I ask at which biaxial strain in the (001) plane the volume per atom of Cu3Pd (Cu3Au type) reaches 12.321 Å³, within 0.009 Å³, and answer it with r2SCAN calculations in the unnamed code. Only the settings -0.8, 0, +0.8 and +1.6 % are open to calculation.

The run at +1.6 % comes first and gives 12.493 Å³. So far the result is too high. It is known that stretching a crystal usually gives it more volume. This points me to 0 %, and that run gives 12.384 Å³.

On a straight line through the last two runs the target lies at about -0.92 %, so I go to -0.8 %, the nearest setting on offer. It gives 12.318 Å³. This result lies close enough to 12.321 Å³, and the search ends after three runs.

The following table collects the runs I have described, kept in the order I ran them.

```
strain (%),volume per atom (Å³)
1.6,12.493
0,12.384
-0.8,12.318
```